This entry seeks the share of Sn replaced by Bi at which SnSe (rock salt) has a lattice parameter a of 5.9775 Å. A deviation of 0.0010 Å is accepted. The runs use PBEsol in the unnamed code. Runs are available only at the following settings: 0, 6.25, 12.5 and 25 %.

A first calculation at 6.25 % yields 5.9592 Å. The target is higher. With one run only, the way to go is unclear. The next run is at 0 %. It gives 5.9496 Å.

A straight line through the two latest points reaches the target at roughly 18.2 %. The setting 12.5 % comes closest. The run there gives 5.9651 Å. By a linear estimate, the target lies near 22.5 %. The next run uses 25 %, which is nearest. It gives 5.9780 Å. The result matches the target of 5.9775 Å within the tolerance. The search stops after four runs.

Table of runs, in order of calculation:

| share replaced (%) | a (Å) |
|---|---|
| 6.25 | 5.9592 |
| 0 | 5.9496 |
| 12.5 | 5.9651 |
| 25 | 5.9780 |